Task: find the pressure at which the mean nearest-neighbour distance of SiS2 (CdI2 type) reaches 2.2639 Å, within 0.0030 Å. Calculations with HSE06+D3 in VASP answer this. Only the following settings are available for runs: 0, 2, 4 and 8 GPa.

The search begins at 0 GPa, with a result of 2.2877 Å.

Pressure usually brings the atoms closer together. As the value is too high, 2 GPa is the next setting to try. It gives 2.2780 Å.

A linear estimate from the last two runs puts the target at about 4.9 GPa. The run at 4 GPa, the closest setting, gives 2.2696 Å.

Right direction, too short a step. At 8 GPa the result is 2.2546 Å.

Look at 4 GPa and 8 GPa. No other setting lies between them. The target of 2.2639 Å falls between their results. But both results miss the tolerance. So the search ends with 4 GPa as the closest, at 2.2696 Å. Drawing a straight line between the two results gives about 5.5 GPa.